### A target ionisation energy among films with (11-20) faces

Calculations with HSE06@PBE in GPAW 26.7.0 are run on one candidate at a time to find which of 9 films with (11-20) faces has an ionisation energy of 6.121 eV, within 0.100 eV. The calculations start from crystal structures that had previously been relaxed with r2SCAN.

The table below shows the band gap of every candidate, as known from earlier calculations.

```
candidate,crystal structure,film,band gap (eV)
CsLiS(11-20),P6_3/mmc,8.5 Å,3.00
Zn3SeS2(11-20),P3m1,5.8 Å,3.38
Cs2O(11-20),R-3m,18.6 Å,2.09
Ca2BrN(11-20),R-3m,3.7 Å,1.97
Si3Ge2Sn(11-20),P3m1,"8.1 Å, H-capped",1.80
NaBiS2(11-20),R-3m,12.2 Å,2.37
Al2CO(11-20),P-6m2,3.5 Å,3.14
Zn2HgTe3(11-20),P3m1,6.6 Å,2.07
GeSnTeSe(11-20),R3m,10.5 Å,0.86
```

Earlier results for films with (11-20) faces show that those with a larger band gap mostly have a higher ionisation energy, and this guided the choice of candidates.

The search starts with Zn3SeS2(11-20), whose ionisation energy comes out at 6.666 eV.

To bring the value down, the search turns to CsLiS(11-20), which has a smaller band gap of 3.00 eV. Its result is 4.329 eV.

The last two results, joined by a straight line, point to a band gap of about 3.29 eV. Since Al2CO(11-20) comes nearest among those left, with 3.14 eV, it is calculated next and gives 6.135 eV.

This crystal is therefore the one the search was looking for, found after three runs.